Here 11 crystals of space group P3m1 are searched for a mean nearest-neighbour distance of 2.748 Å, within 0.030 Å, with one candidate at a time calculated by rev-vdW-DF2 in VASP. Already known for each candidate is the mean atomic mass, given in the following table.

| candidate | mean atomic mass (u) |
|---|---|
| GeSn4Se8S2 | 82.9 |
| Y2AlAuTe5 | 115.5 |
| Mo3Sn2Pb2C3 | 97.6 |
| NbSi3Ge2C2 | 43.3 |
| SnTeSe | 108.4 |
| ScGaGe2Te5 | 99.8 |
| B2SbN3 | 30.9 |
| Re4Te5Se3 | 135.0 |
| CrMoSnSe6 | 82.3 |
| W2TeSeS2 | 106.4 |
| TiSn2Se3S3 | 68.7 |

Among crystals of space group P3m1, a higher mean atomic mass has mostly gone with a larger mean nearest-neighbour distance in earlier results, and this guides the search.

First comes NbSi3Ge2C2, with a mean nearest-neighbour distance of 2.141 Å. Too low a result calls for a higher mean atomic mass, and ScGaGe2Te5, with 99.8 u, gives 2.849 Å. Taking a straight line through the last two results, a mean atomic mass of about 91.7 u should meet the target. This makes Mo3Sn2Pb2C3, at 97.6 u, the next choice, and it gives 2.328 Å. No crystal was found. According to the guiding rule and the values computed so far, the wanted structure should have a mean atomic mass between 97.6 u and 99.8 u, but no untried candidate has a value in that range. The closest result was the 2.849 Å obtained for ScGaGe2Te5.